Finding a crystal with a set mean nearest-neighbour distance among crystals that contain yttrium

The question for this entry: which of 14 crystals that contain yttrium has a mean nearest-neighbour distance of 2.769 Å, within 0.040 Å? We calculate the mean nearest-neighbour distance with PBE in SIESTA 5.4.2, one candidate at a time. The table below lists the mean atomic mass of each candidate, which is already known.

| candidate | mean atomic mass (u) |
|---|---|
| Y2AsTe2S (P-3m1) | 90.00 |
| YSc2InN4 (Pmm2) | 43.71 |
| Y2AsPO8 (I-4m2) | 34.31 |
| LaYO3 (P2_1/m) | 55.16 |
| YInN2 (I4_1/amd) | 57.94 |
| YZrHf2 (Pmm2) | 134.28 |
| YCoC2 (Amm2) | 42.97 |
| YSc2InN4 (I-4m2) | 43.71 |
| YF3 (P-3m1) | 36.48 |
| KYMo2O6 (P4/mmm) | 41.59 |
| Y4HfTi2SnO14 (C2/m) | 44.21 |
| Y2AlGaO6 (P-6m2) | 37.05 |
| YNiSb (half-Heusler) | 89.79 |
| Y2Ga3N5 (I4/mmm) | 45.70 |

To pick candidates we lean on earlier results for crystals that contain yttrium: those with a higher mean atomic mass mostly have a larger mean nearest-neighbour distance.

We start with YZrHf2, which gives 3.188 Å. That is too high, so next we take a crystal with a lower mean atomic mass: Y2AsTe2S, whose mean atomic mass is 90.00 u. It gives 2.919 Å. A linear estimate from the last two results points to a mean atomic mass of about 65.31 u. The closest remaining candidate is YInN2, at 57.94 u. It gives 2.347 Å. Drawing a straight line through the last two points, we expect the target near a mean atomic mass of 81.59 u. So we take YNiSb (89.79 u) and get 2.758 Å. This is within the tolerance, so the search ends with this crystal after four runs.